Screening crystals of two elements for a target band gap

We search 11 crystals of two elements for one with a band gap of 2.77 eV within 0.10 eV, calculating band gap with HSE06+D3(BJ) in VASP 6.6.1 for one candidate at a time. Crystal structures were relaxed beforehand with r2SCAN+D3(BJ). Prior values of mean atomic mass for every candidate are given in the table below.

<table>
<tr><th>candidate</th><th>mean atomic mass (u)</th></tr>
<tr><td>AlSe (R3m)</td><td>53.0</td></tr>
<tr><td>HgF (rock salt)</td><td>109.8</td></tr>
<tr><td>PBr5 (P4/nmm)</td><td>71.7</td></tr>
<tr><td>GaS (R-3m)</td><td>50.9</td></tr>
<tr><td>GaTe (zinc blende)</td><td>98.7</td></tr>
<tr><td>MoS2 (P6_3/mmc)</td><td>53.4</td></tr>
<tr><td>Se2C (Pbcn)</td><td>56.7</td></tr>
<tr><td>MoF6 (Pnma)</td><td>30.0</td></tr>
<tr><td>TaS2 (R-3m)</td><td>81.7</td></tr>
<tr><td>TaSe2 (R-3m)</td><td>113.0</td></tr>
<tr><td>C5Br4 (P2_1/c)</td><td>42.2</td></tr>
</table>

Earlier results for crystals of two elements show that a higher mean atomic mass mostly accompanies a smaller band gap. This trend guides the choice of candidates. The first candidate, MoF6, gives a band gap of 5.79 eV. The next candidate, PBr5, has a higher mean atomic mass of 71.7 u, chosen because the last result was too high. Its result is 0.76 eV. The last two points, taken as linear, give a mean atomic mass of about 55.0 u for the target. The nearest remaining candidate, MoS2 with 53.4 u, gives 1.47 eV. The result is too low. Next is a crystal with a lower mean atomic mass: C5Br4, with 42.2 u. It gives 2.75 eV. This crystal meets the criterion. The search ends after four runs.